Objective: the pressure at which Ga2B3As2N3 (Cm) has a lattice parameter a of 9.9491 Å, to within 0.0060 Å. Method: PBEsol as implemented in CP2K. Calculations are available only at the following settings: 0, 2, 4 and 6 GPa.

The first run, at 0 GPa, gives 9.9888 Å. The result so far is too high. Given that pressure usually shortens the lattice parameters, 4 GPa is chosen next and yields 9.9063 Å. A linear fit to the two most recent results places the target near 1.9 GPa. At 2 GPa, the nearest setting available, the result is 9.9506 Å. This agrees with the target within the tolerance. The search ends after three runs.